In this example, the pressure is sought at which the band gap of InP (zinc blende) reaches 0.65 eV, within 0.02 eV. The question is answered by calculations with PW91 in PySCF 2.15.1. Before these calculations, the crystal structures had been relaxed with PBEsol. For this question, the settings at which runs can be carried out are 0, 1.5, 3 and 6 GPa, and no others.

First, the calculation is run at 0 GPa, giving 0.60 eV. The first run was made at an end of the range, and the value obtained was too low. Only the settings on one side therefore remain, so 3 GPa is tried next. It gives 0.82 eV. At 0 GPa and 3 GPa, one result is above the target and the other below it. A run at 1.5 GPa, between the two, gives 0.72 eV. The target of 0.65 eV lies between the results for the neighbouring settings 0 GPa and 1.5 GPa, but neither result is within the tolerance. No setting meets the target. The closest is 0 GPa, with 0.60 eV. A straight line between the two results reaches the target at about 0.6 GPa.

For reference, every run made so far is given below, in order.

| pressure (GPa) | band gap (eV) |
|---|---|
| 0 | 0.60 |
| 3 | 0.82 |
| 1.5 | 0.72 |